I looked for a crystal with a minimum direct gap of 1.61 eV, within 0.07 eV, among 10 sheets that contain sulfur, working through them one at a time with r2SCAN+D3(BJ)-ATM in the unnamed code. Earlier calculations give the mean nearest-neighbour distance for every candidate, and I have collected these in the following table.

```
candidate                     form  mean nearest-neighbour distance (Å)
HfTeS                 single layer                               2.6585
NbReMoS6                  3 layers                               2.3993
GaInTeS     turned 180°, S over Te                               2.5871
Li3AlGa2S6                3 layers                               2.3185
BiSbS3                    2 layers                               2.6035
WS2                       5 layers                               2.4058
GaS                   single layer                               2.3277
V2Pd3S8                   3 layers                               2.1768
Sn4Se7S                   2 layers                               2.6744
Sn4Se5S3              single layer                               2.6327
```

In earlier results for sheets that contain sulfur, the ones with a larger mean nearest-neighbour distance mostly have a smaller minimum direct gap, so I picked candidates with that in mind.

To begin with I took HfTeS, which gave 0.86 eV. Being too low, the result pointed to a crystal with a smaller mean nearest-neighbour distance. That was WS2, at 2.4058 Å, with a result of 1.75 eV. To bring the value down, the next candidate needed a larger mean nearest-neighbour distance, so I took GaInTeS (2.5871 Å), which gave 1.37 eV. The short answer is that we did not find it. Everything we have computed points to a mean nearest-neighbour distance between 2.4058 Å and 2.5871 Å, and the rule guiding the search says the same, yet no remaining candidate sits in that interval. Across all three runs, the result that came closest was that of WS2, with 1.75 eV.